### Screening crystals that contain sodium for a given maximum zone-centre phonon frequency without LO shift

Which of 11 crystals that contain sodium has a maximum zone-centre phonon frequency without LO shift of 232.7 cm⁻¹, within 20.0 cm⁻¹? The maximum zone-centre phonon frequency without LO shift is calculated with SevenNet-l3i5 in SevenNet, one candidate at a time.

The table below collects the mean nearest-neighbour distance for every candidate, as found in earlier calculations.

<table>
<tr><th>candidate</th><th>structure</th><th>mean nearest-neighbour distance (Å)</th></tr>
<tr><td>NaLaZr2O6</td><td>I-42m</td><td>2.2051</td></tr>
<tr><td>NaTaP2</td><td>R-3m</td><td>2.6227</td></tr>
<tr><td>KNaNbBiO6</td><td>Pmmm</td><td>2.1958</td></tr>
<tr><td>Na2VZnO4</td><td>P-6m2</td><td>1.9806</td></tr>
<tr><td>Na8NbGaO8</td><td>C2/m</td><td>2.0897</td></tr>
<tr><td>Na7InO4</td><td>Cmmm</td><td>2.3077</td></tr>
<tr><td>Na3LiS4</td><td>P-6m2</td><td>2.4925</td></tr>
<tr><td>NaPt2</td><td>cubic Laves</td><td>2.8382</td></tr>
<tr><td>Na2ZnGeO4</td><td>C2/m</td><td>2.0737</td></tr>
<tr><td>NaCd2</td><td>cubic Laves</td><td>3.1812</td></tr>
<tr><td>Na2CaZrS4</td><td>Pc</td><td>2.6252</td></tr>
</table>

The choice is guided by a trend seen earlier for crystals that contain sodium. Those with a larger mean nearest-neighbour distance mostly show a lower maximum zone-centre phonon frequency without LO shift. Candidate 1 is Na2CaZrS4. The calculation gives 331.4 cm⁻¹. That is above the target, so the next candidate has a larger mean nearest-neighbour distance: NaPt2, at 2.8382 Å. It gives 226.0 cm⁻¹. The result is within the tolerance. This is the crystal we were searching for.